A maximum zone-centre phonon frequency without LO shift of 290.25 cm⁻¹, with a tolerance of 20.00 cm⁻¹, is to be found among 8 crystals of space group P-6m2. Each candidate is calculated separately with PET-OMat-S in UPET.

The following table lists the previously calculated bulk modulus of each candidate.

<table>
<tr><th>candidate</th><th>bulk modulus (GPa)</th></tr>
<tr><td>TaNi6W</td><td>235.6</td></tr>
<tr><td>Co2BiP</td><td>106.5</td></tr>
<tr><td>AgSn3</td><td>51.3</td></tr>
<tr><td>Mn6InSn</td><td>107.6</td></tr>
<tr><td>AlW6SiC4</td><td>250.8</td></tr>
<tr><td>Cr6AlSiC4</td><td>199.8</td></tr>
<tr><td>Al7Ag</td><td>76.7</td></tr>
<tr><td>ScNbFe4</td><td>117.4</td></tr>
</table>

For crystals of space group P-6m2, earlier results show that a higher bulk modulus mostly goes with a higher maximum zone-centre phonon frequency without LO shift. This was used to guide the choice.

For Cr6AlSiC4, taken as the first candidate, 716.62 cm⁻¹ is obtained. The value is too high. A candidate with a lower bulk modulus, AgSn3 at 51.3 GPa, was calculated next and yields 132.57 cm⁻¹. A straight line through the last two results puts the target at a bulk modulus of about 91.4 GPa. Of the remaining candidates, Al7Ag comes nearest (76.7 GPa), and it gives 303.74 cm⁻¹. With the target of 290.25 cm⁻¹ matched within tolerance, the search ends at this crystal after three runs.